## Finding the share of P replaced by As that gives InP (zinc blende) the wanted transverse speed of sound

Goal: the share of P replaced by As that brings the transverse speed of sound of InP (zinc blende) to 2.01 km/s, within 0.02 km/s. Each run is a calculation with MACE-MPA-0 in MACE. The calculations can be set up at 0, 25, 50, 75 and 100 %, and at no other settings.

Starting at 100 %, the calculation gives 1.97 km/s. Only one direction is open now. The first run used the setting at the edge of the range and fell short, so the next run uses 50 %. Its result is 2.22 km/s. With the target between the runs at 50 % and 100 %, the next one is at 75 %, giving 2.09 km/s. The search ends without a match. The target of 2.01 km/s lies between the results of 75 % and 100 %, which are neighbours among the available settings, yet both fall outside the tolerance. 100 % comes closest, at 1.97 km/s. Interpolating linearly between the two gives about 92 % for the target.